### Searching over the pressure for a chosen lattice parameter a of MgZnO2 (R3m)

The question is at which pressure the lattice parameter a of MgZnO2 (R3m) reaches 3.203 Å, within 0.003 Å. I answered it with calculations using LDA in CP2K. As for the grid, it covers 0, 2, 4 and 8 GPa and nothing in between, since no other settings could be run.

Starting at 0 GPa, the result is 3.218 Å. Here the physics helps: pressure usually shortens the lattice parameters. With the current value too high, the search moves to 4 GPa, giving 3.190 Å.

The last two results, joined by a straight line, hit the target at roughly 2.1 GPa. So next is 2 GPa, giving 3.204 Å. That is within tolerance of the target, so the search stops here.